The question is which biaxial strain in the (001) plane brings the volume per atom of BeTe (zinc blende) to 21.62 Å³, within 0.04 Å³. It is answered with GFN1-xTB in tblite. The data set covers -1.6, -0.8, 0, +0.8 and +1.6 % and no other settings.

The first run, at 0 %, gives 21.42 Å³. The current value is too low. The next setting is +0.8 %, because stretching a crystal usually gives it more volume. The result is 21.61 Å³. The result is within the tolerance, so no further run is needed.